**Finding a crystal with a target shear modulus among crystals of space group P3m1 that contain germanium**

Which of 13 crystals of space group P3m1 that contain germanium has a shear modulus of 53 GPa, within 1 GPa? We calculate the shear modulus one candidate at a time with PET-MAD-S 1.6 in UPET.

For each candidate, the volume per atom is known from earlier calculations and is shown below.

```
candidate	volume per atom (Å³)
Ge2Pb9C	34.4
Si5Ge6Sn	22.5
Si3Ge4Pb	23.9
Ge2Sn9C	30.6
Ge2SnPb3	34.1
VGe2B	15.1
Si5Ge	20.6
TaVGe	16.1
MgGeN2	12.0
SiGe4Sn	24.4
Si4Ge7Sn	22.9
GeSnPb2	35.3
GeSn2Pb3	36.4
```

The choice is guided by earlier results for crystals of space group P3m1 that contain germanium: where the volume per atom is larger, the shear modulus is mostly lower. First, GeSnPb2: the result is 16 GPa. This is too low, so the next candidate has a smaller volume per atom: Si5Ge, with 20.6 Å³. It gives 53 GPa. This crystal falls within the tolerance and is therefore the match. The search took two runs.